Here 8 crystals of four elements are searched for a formation energy of -0.87 eV/atom, within 0.09 eV/atom, with one candidate at a time calculated by PBE in the unnamed plane-wave code.

The mean nearest-neighbour distance of each candidate is known from earlier calculations and is listed below.

| candidate | mean nearest-neighbour distance (Å) |
|---|---|
| Tl2Cd2I3Cl3 (P-4m2) | 2.9387 |
| Hf2TiCrN4 (P2/m) | 2.1715 |
| Sr2RuSnO6 (I4/m) | 2.1298 |
| Ba3ZrNb2O9 (P-3m1) | 2.2336 |
| Li2GeSeS2 (Cc) | 2.3070 |
| Mg3ZnHg2Te6 (P3m1) | 2.7979 |
| ZrHf2NbO8 (R3m) | 2.1888 |
| Ba2SrNb3O9 (P4/mmm) | 2.2121 |

The choice is guided by earlier results for crystals of four elements: in these, a larger mean nearest-neighbour distance mostly comes with a higher formation energy. The first candidate is Mg3ZnHg2Te6, and its formation energy comes out as -0.55 eV/atom. With the result above the target, Li2GeSeS2 is chosen for its smaller mean nearest-neighbour distance of 2.3070 Å. It gives -0.86 eV/atom. Since this is within the tolerance of the target value, this crystal is the one that was looked for, found after two runs.